**Crystals of space group Pm with a given minimum direct gap**

Which of 10 crystals of space group Pm has a minimum direct gap of 0.86 eV, within 0.04 eV? The minimum direct gap is calculated for one candidate at a time with r2SCAN+rVV10 in the unnamed code.

The volume per atom of each candidate, known from earlier calculations, is listed below.

| candidate | volume per atom (Å³) |
|---|---|
| In2Bi2Te3S3 | 28.904 |
| GaIn3Se3S | 27.318 |
| WMoSeS3 | 18.729 |
| Bi3SbTe6 | 34.524 |
| Ge4TeSeS2 | 23.652 |
| HfGeSn2O8 | 12.868 |
| Bi3SbTe3Se3 | 31.414 |
| Sn4TeSeS2 | 27.459 |
| Pb4TeSeS2 | 29.640 |
| AlGa2SbAs2 | 24.508 |

Earlier results for crystals of space group Pm show that those with a larger volume per atom mostly have a smaller minimum direct gap, which guides the choice of candidates. Pb4TeSeS2 is taken first and gives 0.57 eV. To raise the result, GaIn3Se3S, with a smaller volume per atom of 27.318 Å³, is calculated next: 0.94 eV. A straight line through the last two results puts the target at a volume per atom of about 27.820 Å³. Of those left, Sn4TeSeS2 comes nearest (27.459 Å³) and gives 0.95 eV. Contrary to the rule of thumb, Sn4TeSeS2 departs further from the target, showing that volume per atom does not decide alone. To lower the result, In2Bi2Te3S3, with a larger volume per atom of 28.904 Å³, is calculated next: 0.85 eV. The search ends here, as this crystal fulfils the requirement.